**Searching among crystals of space group P4/mmm for a target volume per atom**

Using the unnamed code with PBE, we calculate the volume per atom of one candidate at a time until one of the 11 crystals of space group P4/mmm comes within 0.90 Å³ of 15.87 Å³.

The mean atomic mass of all candidates is known beforehand and is given in the table.

```
candidate  mean atomic mass (u)
Bi                        209.0
Ru2Si2N                    54.5
CaHfS2                     70.7
TeF3                       46.1
RhRu2                     101.7
Al2Ge3B3N                  35.4
Ni2N                       43.8
ZnCdF4                     42.3
Ga2GeO3                    43.3
Al4Ir                      60.0
Al3C4                      18.4
```

For crystals of space group P4/mmm, earlier results give a useful rule: the mean atomic mass and the volume per atom mostly rise together, so a higher mean atomic mass points to a larger volume per atom. We let this guide the search. The first candidate is TeF3, and its volume per atom comes out as 22.91 Å³. Since we are above the target, we move to a lower mean atomic mass. The candidate is Al3C4 (18.4 u), and it gives 11.71 Å³. Fitting a straight line through the last two points, we aim for a mean atomic mass of about 28.7 u. That leads us to Al2Ge3B3N (35.4 u), which gives 13.45 Å³. That is too low, so we turn to a crystal with a higher mean atomic mass: Ga2GeO3, with 43.3 u. It gives 18.02 Å³. That is too high, so we turn to a crystal with a lower mean atomic mass: ZnCdF4, with 42.3 u. It gives 15.49 Å³. This result agrees with 15.87 Å³ within the tolerance, and the search ends with this crystal after five runs.